Calculations with HSE06@PBE in GPAW 26.7.0 determine at which strain along [111] under uniaxial stress the band gap of AlAs (zinc blende) reaches 2.047 eV within 0.020 eV. All crystal structures were relaxed beforehand with PBEsol. Runs exist for -3, -2, -1 and 0 % and for no other setting.

The first run, at -3 %, gives 1.817 eV. The value from the first run, made at an extreme setting, is below the target. The search therefore moves to the settings on one side, starting with -2 %, which gives 1.921 eV. From a straight line through the last two results, the target lies at about -0.8 %. We run at -1 %, the nearest setting available, and obtain 2.015 eV. Since the last step fell short, the run at 0 %, further in the same direction, follows and gives 2.098 eV. Between the neighbouring settings -1 % and 0 % the result passes the target of 2.047 eV, yet neither run is within tolerance. The nearest result is 2.015 eV, from -1 %. Interpolating linearly gives about -0.6 % for the target.